Calculations with PBEsol, performed with VASP 6.6.1, are used to establish at which pressure the Fermi velocity of Ga2SbAs (P-4m2) comes to 10.385 ×10⁵ m/s within 0.020 ×10⁵ m/s. Prior to these calculations, the structures had been relaxed with PBE. The settings open to calculation are restricted to 0, 1, 2 and 3 GPa.

The first run, at 3 GPa, gives 10.695 ×10⁵ m/s.

A value that is too high was obtained in the first run, which used the end point of the range of settings. The remaining settings all lie on one side of it, and 2 GPa is taken next. It gives 10.547 ×10⁵ m/s.

From a straight line through the two most recent results, the target is expected at about 0.9 GPa. At 1 GPa, the closest setting available, 10.394 ×10⁵ m/s is obtained.

The tolerance is thereby met, and no further runs are needed.